**A target refractive index at 589 nm with excitons among crystals that contain aluminium**

Among 11 crystals that contain aluminium, we look for one with a refractive index at 589 nm with excitons of 1.733, to within 0.040. Candidates are calculated one after another with G0W0+BSE in VASP. The structures used here are those relaxed with r2SCAN.

The table below gives the known mean atomic mass of each candidate.

| candidate | structure | mean atomic mass (u) |
|---|---|---|
| AlAgS2 | P6_3/mmc | 49.74 |
| Al2O3 | Cmc2_1 | 20.39 |
| AlN | wurtzite | 20.49 |
| BaZrAl2O6 | P4/mmm | 37.85 |
| Al2O3 | R-3c | 20.39 |
| Ba2TaAlO6 | Fm-3m | 57.86 |
| MgAl2O4 | spinel | 20.32 |
| GaAl3N4 | P3m1 | 25.84 |
| LaYAl2O6 | P4/mmm | 37.78 |
| AlGa2N3 | Imm2 | 34.74 |
| Al2TeSe4 | I4/m | 71.06 |

Within crystals that contain aluminium, earlier results show that candidates with a higher mean atomic mass mostly have a higher refractive index at 589 nm with excitons. The next candidate is chosen accordingly.

We start with BaZrAl2O6. The result is 2.338.

To lower the result, MgAl2O4 is taken next, with a lower mean atomic mass of 20.32 u. It gives 1.712.

This is the crystal that was looked for. The search took two runs.